## The density of LiCrO2 (R-3m) as a function of the strain along [0001] under uniaxial stress

The question is this. At which strain along [0001] under uniaxial stress does the density of LiCrO2 (R-3m) reach 4.39 g/cm³, within 0.01 g/cm³? Calculations with PBEsol in VASP will answer it. Calculations are available only at the following settings: -1.6, -0.8, 0, +0.8 and +1.6 %.

The search starts at 0 %, which gives 4.35 g/cm³.

The current value is too low. We recall that stretching a crystal usually lowers its density. This points to -0.8 % as the next setting, and the calculation gives 4.37 g/cm³.

The last two runs define a straight line. It meets the target at roughly -1.60 %. The closest setting available is -1.6 %, with a result of 4.40 g/cm³.

The target of 4.39 g/cm³ is thus met. The search required three runs.